We look for a crystal with a minimum direct gap of 1.841 eV, within 0.080 eV, among 11 crystals that contain cadmium. Each candidate is calculated separately with PBEsol, using VASP.

The volume per atom of each candidate is already known from earlier calculations and is listed in the table below.

```
candidate          volume per atom (Å³)
CdPb4Se5 (I4/mmm)                  27.4
Zn2Cd2SeS3 (Cm)                    22.6
Mg3CdO4 (C2/m)                     10.3
Ta2Cd2O7 (Fd-3m)                   12.8
MgCd2O3 (P3m1)                     14.8
MgCd2S3 (Imm2)                     24.0
CdTiO3 (I4/mcm)                    11.0
Cd5HgSeS5 (Cm)                     25.5
Mg2Cd4SeS5 (P3m1)                  24.6
AlGaCdSe4 (I-4)                    25.3
Cd7HgS8 (Cm)                       24.9
```

Among crystals that contain cadmium, a larger volume per atom has mostly gone together with a smaller minimum direct gap in earlier results, and the search uses this as a guide. For MgCd2O3, the first candidate, the result is 0.219 eV. To raise the value toward the target, we move to a smaller volume per atom with CdTiO3, whose volume per atom is 11.0 Å³. Its result is 1.803 eV. This is the crystal the search was looking for, so no further candidates need to be checked.